The question is this. Which of 13 crystals of space group Cm has a minimum optical phonon frequency of 30.2 cm⁻¹, within 4.0 cm⁻¹? The minimum optical phonon frequency is calculated for one candidate at a time, with PBE in VASP. We begin with known results. Earlier calculations provide the mean nearest-neighbour distance of each candidate, as listed below.

| candidate | mean nearest-neighbour distance (Å) |
|---|---|
| Sc2TiGeO7 | 1.851 |
| Ga2In3As5 | 2.547 |
| Ca4LiGaAs4 | 2.687 |
| Zn2CdHgS4 | 2.414 |
| ScAlIn2N4 | 2.020 |
| Si5SnC6 | 1.911 |
| Zn3CdSeS3 | 2.394 |
| Li2CuTeS3I | 2.420 |
| BiSb3Te3Se3 | 2.907 |
| Zn4TeSe3 | 2.503 |
| AlGaIn2N4 | 1.989 |
| In3AsPN | 2.346 |
| CuAu2TeS3I | 2.381 |

Earlier results for crystals of space group Cm show a pattern. Those with a larger mean nearest-neighbour distance mostly have a lower minimum optical phonon frequency. This guides the choice of candidates. We begin with AlGaIn2N4. The result is 92.1 cm⁻¹. The result lies above the target. We therefore turn to a crystal with a larger mean nearest-neighbour distance: Li2CuTeS3I, at 2.420 Å. Its value is 59.9 cm⁻¹. The last two results define a straight line. It reaches the target at a mean nearest-neighbour distance of about 2.818 Å. Among those left, BiSb3Te3Se3 is closest, at 2.907 Å, and gives 30.6 cm⁻¹. The search is complete after three runs. This is the crystal sought.